# Screening of crystals that contain sulfur for a target band gap

Calculations with PBEsol in FLEUR are made, candidate by candidate, to find which of 15 crystals that contain sulfur reaches a band gap of 1.1 eV within 0.1 eV. Before these calculations, the structures were relaxed with HSE06. The mean atomic mass is already known for each candidate and is listed below.

| candidate | mean atomic mass (u) |
|---|---|
| ZnS (rock salt) | 49 |
| ScCuS2 (I-42d) | 43 |
| Zn2InCuS4 (I-42m) | 55 |
| Cu2HgSiS4 (I-42m) | 61 |
| GaCuSeS (Cc) | 61 |
| MgS (wurtzite) | 28 |
| ZnS (P6_3mc) | 49 |
| AlCuS2 (I-42d) | 39 |
| Bi4TeSO4 (Cmmm) | 106 |
| PbS2 (Fd-3m) | 90 |
| ZrS2 (Fd-3m) | 52 |
| LiAgB2S4 (I-4) | 33 |
| MgS (zinc blende) | 28 |
| YScAg2S4 (Cmm2) | 60 |
| AgSbSeS (R3m) | 85 |

A trend is known from earlier results for crystals that contain sulfur: a higher mean atomic mass mostly goes with a smaller band gap. It is applied here to guide the choice.

1. A value of 0.4 eV is calculated for the first candidate, PbS2.
2. As the last value lies below the target, AgSbSeS, with a lower mean atomic mass of 85 u, follows. It yields 0.0 eV.
3. A step away from the target is seen for AgSbSeS, against the rule of thumb. The mean atomic mass is thus not all that matters. The search is resumed. A lower mean atomic mass is sought because the last value is too low. The candidate Cu2HgSiS4 (61 u) is taken and gives 0.4 eV.
4. With the result too low, ZnS (rock salt) is calculated next, as its mean atomic mass of 49 u is lower. The value obtained is 0.0 eV.
5. Contrary to the rule of thumb, the value for ZnS (rock salt) lies further from the target. The mean atomic mass is therefore not the only factor, and the search goes on. As the last value lies below the target, MgS (wurtzite), with a lower mean atomic mass of 28 u, follows. It yields 3.3 eV.
6. A straight line through the last two results puts the target at a mean atomic mass of about 42 u. Of the remaining candidates, ScCuS2 comes nearest (43 u) and gives 1.1 eV.

This crystal is therefore the one sought, and the search ends after six runs.